# Finding a crystal with a target effective hole mass among crystals that contain potassium

The task is to find, among 8 crystals that contain potassium, a crystal with an effective hole mass of 0.88 mₑ within 0.05 mₑ. We calculate one candidate after another with LDA, using GPAW 26.7.0.

Each candidate's minimum direct gap is known from earlier calculations. The values are as follows.

```
candidate	minimum direct gap (eV)
K2PtSeS (Pmmm)	1.607
KTlH4N2 (Pm)	1.451
KNbO2 (P6_3/mmc)	1.527
KSnP (P6_3mc)	0.945
K2BrCl (R-3m)	4.483
RbKPb2Cl6 (P4/mmm)	1.440
K2LiBiCl6 (P4/mmm)	1.309
RbKH4N2 (Pm)	2.176
```

To choose the next candidate, I rely on earlier results for crystals that contain potassium: those with a larger minimum direct gap mostly have a larger effective hole mass.

1. We begin the search with KNbO2. Its effective hole mass comes out as 0.49 mₑ.
2. Since the last value is too low, the next candidate is RbKH4N2, with a larger minimum direct gap of 2.176 eV. We obtain 1.42 mₑ.
3. A straight line through the last two results places the target at a minimum direct gap of about 1.799 eV. Of the remaining candidates, K2PtSeS comes closest (1.607 eV), and it gives 1.28 mₑ.

The search toward the target of 0.88 mₑ ends without a match. Based on the results and the rule I follow, the minimum direct gap should lie between 1.527 eV and 1.607 eV, but none of the candidates I have not yet tried falls there. The closest value belongs to KNbO2: 0.49 mₑ.